**Search for a target elastic constant C12 among crystals that contain indium**

Calculations with PBE in VASP are used to find which of 10 crystals that contain indium has an elastic constant C12 of 32.3 GPa to within 5.0 GPa, treating one candidate at a time.

The table below lists the formation energy of each candidate, as obtained in earlier calculations.

| candidate | formation energy (eV/atom) |
|---|---|
| AlGa2InO6 (P-3m1) | -1.957 |
| ScIn3O6 (P-3m1) | -1.959 |
| Al2GaInN4 (P-42m) | -0.732 |
| Al3In2SbAs4 (R3m) | -0.302 |
| ScIn3N4 (Pm-3m) | -0.195 |
| InAg2Au (Heusler) | -0.053 |
| InAgPCl (P3m1) | -0.369 |
| In4SbP3 (P-43m) | -0.163 |
| ScInN2 (P-3m1) | -0.787 |
| YSc2In2N5 (I4mm) | -0.924 |

Earlier results show a trend for crystals that contain indium: those with a higher formation energy mostly have a lower elastic constant C12. Candidates are chosen with this in mind.

For YSc2In2N5, the first candidate, the result is 65.0 GPa.

To bring the result down, a candidate with a higher formation energy is needed. The next calculation is for InAgPCl, with a formation energy of -0.369 eV/atom, and gives 32.4 GPa.

This lies within the tolerance, and the crystal is accordingly the one being looked for.